This search concerns ZnO (wurtzite). We want its volume per atom to come to 11.70 Å³, within 0.01 Å³, by choosing the biaxial strain in the (11-20) plane. Each setting is calculated with PBEsol in SIESTA. The calculations can be done only at -1, 0, +1 and +2 %.

A first run at 0 % gives 11.77 Å³. The result so far is too high. We know that stretching a crystal usually gives it more volume. So the next run uses −1 %. It gives 11.70 Å³. This value is close enough to the target. No further runs are needed.